Locating the share of Ti replaced by Pb at which Ti2CN (Pmmn) reaches a set lattice parameter c

Using the unnamed code with r2SCAN, we vary the share of Ti replaced by Pb for Ti2CN (Pmmn) until its lattice parameter c comes to 6.053 Å, within 0.030 Å. Runs are possible only at 0, 6.25, 12.5 and 25 %, so the answer is limited to these settings.

The first run, at 25 %, gives 7.993 Å.
Run one was made at the edge of the available settings. Its value was too high, which leaves settings on one side only. Setting 6.25 % comes next and gives 6.139 Å.
The last step went the right way but not far enough, so we continue to 0 %. It gives 6.064 Å.
That meets the target of 6.053 Å within the tolerance. The search ends after three runs.